At which biaxial strain in the (0001) plane does the lattice thermal conductivity at 300 K of AlN (wurtzite) come to 320.82 W/(m K) within 3.00 W/(m K)? This was determined from a series of PET-MAD-S 1.6+D3(BJ) calculations performed with UPET 0.3.1. Runs are available at -2.25, -1.5, -0.75 and 0 % and at no other settings.

A calculation at 0 % gives a value of 281.26 W/(m K).

Since the first run was made at an extreme setting and the value obtained was too low, the remaining settings all lie on one side. Of these, -1.5 % is the next, and it gives 322.01 W/(m K).

As this falls within the tolerance, the search stops, having taken two runs in total.

An interpolation of the results places the exact target of 320.82 W/(m K) at about -1.456 %.